# Search over biaxial strain in the (110) plane for a target volume per atom in GaP (zinc blende)

The question addressed here is what biaxial strain in the (110) plane gives GaP (zinc blende) a volume per atom of 20.65 Å³, within 0.04 Å³. It is answered by a sequence of r2SCAN+D3(BJ)-ATM calculations in the unnamed code. Calculations are available only at the following settings: -1, 0, +1 and +2 %.

At 0 %, the initial calculation yields 20.04 Å³. So far the result is too low. It is known that stretching a crystal usually gives it more volume. The search therefore moves to +2 %, which yields 20.65 Å³. This lies within the tolerance around the target of 20.65 Å³, and the search ends after two runs.